In this exercise, the strain along [001] under uniaxial stress is varied until the uniaxial stress of Ba2TiSnO6 (P4/mmm) equals 3.544 GPa within 0.400 GPa. The values are calculated with SevenNet-0 using SevenNet. The admissible settings for a run are -2.4, -1.2, +1.2 and +2.4 %. No other values can be treated.

The calculation at +1.2 %, our starting point, gives 2.386 GPa.

We know from physics that more stretching needs more tensile stress. With the present value too low, the appropriate next setting is +2.4 %, and the calculation there gives 4.503 GPa.

Between the neighbouring settings +1.2 % and +2.4 % the result passes through the target value 3.544 GPa, but neither setting brings it within the tolerance. The best available choice is +2.4 %, which gives 4.503 GPa. A linear estimate between the two results places the target near +1.9 %.